Search among crystals that contain tin by maximum zone-centre phonon frequency without LO shift

Which of 13 crystals that contain tin has a maximum zone-centre phonon frequency without LO shift of 298.72 cm⁻¹, within 20.00 cm⁻¹, is determined by calculating the maximum zone-centre phonon frequency without LO shift for one candidate at a time with PET-MAD-S 1.6+D3(BJ) in UPET 0.3.1.

Values of volume per atom from earlier calculations are available for all candidates. They are given below.

```
candidate     structure  volume per atom (Å³)
ZnSnO3              R3m                11.659
Si2SnO6            C222                16.057
Sn2AsP              R3m                31.477
PtSnSe2S2            Pm                22.155
Si2Ge2SnC          P3m1                19.188
SnSeS              P3m1                24.387
PtSnS4             P2/m                20.717
PtSnS4             C2/m                20.832
HfSn3SeS7          P3m1                23.257
SnPbAsP             R3m                32.829
Cs2Sn2Br3Cl3       Pmm2                36.389
Sn2Se3S            C2/m                25.384
TiSn4Se2S8         P3m1                22.792
```

The choice is guided by earlier results for crystals that contain tin, in which a larger volume per atom mostly came with a lower maximum zone-centre phonon frequency without LO shift.

A value of 340.37 cm⁻¹ is calculated for the first candidate, PtSnS4 (C2/m).

With the result too high, PtSnSe2S2 is calculated next, as its volume per atom of 22.155 Å³ is larger. The value obtained is 311.21 cm⁻¹.

This is the crystal that was looked for. The search is concluded after two runs.